### Finding the pressure that gives ZrTiSi2 (Pmmm) a target density

The aim is to find the pressure at which ZrTiSi2 (Pmmm) has a density of 5.56 g/cm³ to within 0.03 g/cm³, using PBEsol in VASP. The settings open to us are limited to 0, 4, 8, 12 and 16 GPa.

The first run, at 0 GPa, gives 5.12 g/cm³. The value so far is too low. Since pressure raises the density, the next run uses 4 GPa, which gives 5.28 g/cm³. Linearly, the target should lie near 11.0 GPa. The closest setting available is 12 GPa, and it gives 5.55 g/cm³. Close enough to 5.56 g/cm³, so the search is complete.